At which strain along the line at right angles to a shortest lattice vector under uniaxial stress does the minimum direct gap of WMoS4 (single layer) reach 2.31 eV, within 0.01 eV? This is determined by calculations with HSE06 in VASP. Relaxation of the crystal structures had been carried out with PBEsol in advance. No settings other than 0, +1, +2 and +3 % were considered in the calculations.

The first run, at 0 %, gives 2.36 eV.

The extreme setting used first gave too high a value. Consequently, only the settings on one side were left to be tried, and the run with +2 % followed, yielding 2.26 eV.

A linear estimate through the last two results gives about +1.0 %. The closest available setting, +1 %, is used next and yields 2.31 eV.

The target 2.31 eV is thereby reached within the tolerance, and no further runs were made.